We want to find the pressure at which the lattice parameter a of AlIn2Sb2As (Imm2) comes to 4.3338 Å, to within 0.0050 Å, using r2SCAN calculations in GPAW. Only the settings 0, 1.5, 3 and 4.5 GPa are available for runs.

A first run at 1.5 GPa yields 4.3683 Å. Our current value was too high. Physics helps here: pressure usually shortens the lattice parameters. That fixes the side of the next setting, 4.5 GPa, and the run there gave 4.3031 Å. A linear estimate from the two most recent runs gives about 3.1 GPa. The nearest available setting is 3 GPa, which yields 4.3337 Å. The value is within the tolerance, and we stopped the search at this point, after three runs in total.